Which of 12 crystals of space group P2_1/c has a minimum optical phonon frequency of 45 cm⁻¹, within 5 cm⁻¹? Candidates are calculated one after another with PET-OMAD-S in UPET 0.3.1.

From earlier calculations, the mean nearest-neighbour distance of every candidate is already known:

| candidate | mean nearest-neighbour distance (Å) |
|---|---|
| TiO2 | 1.91 |
| HfSe2 | 2.66 |
| Ca2ZrSnS6 | 2.58 |
| OsP4 | 2.22 |
| Pt5S4 | 2.34 |
| CaMgTe4 | 2.86 |
| RuP4 | 2.22 |
| Pt2SiGe | 2.43 |
| MgBeS4 | 2.20 |
| Pt5Te4 | 2.58 |
| PdSeS | 2.27 |
| PdPtTe4 | 2.72 |

Within crystals of space group P2_1/c, earlier results link a larger mean nearest-neighbour distance to a lower minimum optical phonon frequency in most cases, which guides the choice of candidates. OsP4 comes first. Its minimum optical phonon frequency is 142 cm⁻¹. Too high a value calls for a larger mean nearest-neighbour distance. The candidate PdPtTe4, with 2.72 Å, is calculated next and gives 46 cm⁻¹. That value meets the target of 45 cm⁻¹, so this crystal is the one looked for.